The search determines the pressure at which the band gap of ZrTiO4 (I4_1md) reaches 2.42 eV to within 0.01 eV, using revTPSS calculations in VASP 6.6.1. The computed data cover only the settings 0, 3, 6, 9 and 12 GPa.

Initially, at 0 GPa, the value is 2.39 eV. With the first run at the end of the range already too low, the remaining candidates lie on one side. Of these, 3 GPa comes next and gives 2.42 eV. As this lies within the tolerance, no further runs are needed. The search took two runs.